## Matching a target band gap in Sn3N4 (P6_3/m) by varying the biaxial strain in the (0001) plane

The task is set for Sn3N4 (P6_3/m). At which biaxial strain in the (0001) plane does its band gap come to 1.480 eV, within 0.010 eV? Calculations with HSEsol in VASP are used to answer this. A separate method, r2SCAN, was used earlier to relax the structures. Calculations can be carried out at -3, -2, -1 and 0 %, and at no other settings.

At 0 %, a first value of 1.307 eV is obtained. Too low a value was returned by the first run. That run had been made at an extreme setting. For this reason the remaining candidates all lie on one side, and -1 % is taken next. The result is 1.402 eV. A straight line through the last two runs reaches the target at about -1.8 %. The nearest available setting is -2 %. It gives 1.476 eV. The tolerance is met, so no further runs are needed.

The table below lists each run from the text above. The order is that in which the runs were made.

```
strain (%)  band gap (eV)
0                   1.307
-1                  1.402
-2                  1.476
```